There are 10 crystals of space group C222 that contain oxygen to choose from, and the goal is a mean nearest-neighbour distance of 1.999 Å within 0.010 Å. Candidates are calculated in turn with MACE-MPA-0 in MACE.

Every candidate has a known mean atomic mass, shown in the following table.

| candidate | mean atomic mass (u) |
|---|---|
| MgZn8CuO10 | 38.5 |
| ZrGe2O6 | 36.9 |
| TiSi2O6 | 22.2 |
| ZrHf2GeO8 | 54.1 |
| Zr2HfVO8 | 45.0 |
| ZrHf2TaO8 | 63.1 |
| Ti2TaNbO8 | 41.5 |
| ZrHf2TiO8 | 52.0 |
| Sn9Pb3O16 | 69.5 |
| Ti3NbO8 | 30.4 |

In earlier results for crystals of space group C222 that contain oxygen, the mean atomic mass and the mean nearest-neighbour distance mostly rise together. A higher mean atomic mass therefore points to a larger mean nearest-neighbour distance, and that guides the choice.

First up is TiSi2O6. Its mean nearest-neighbour distance comes out at 1.647 Å. Too low. The next candidate is ZrHf2GeO8, whose mean atomic mass is higher at 54.1 u, and it gives 1.998 Å. That matches the target within the tolerance, so the search stops with this crystal.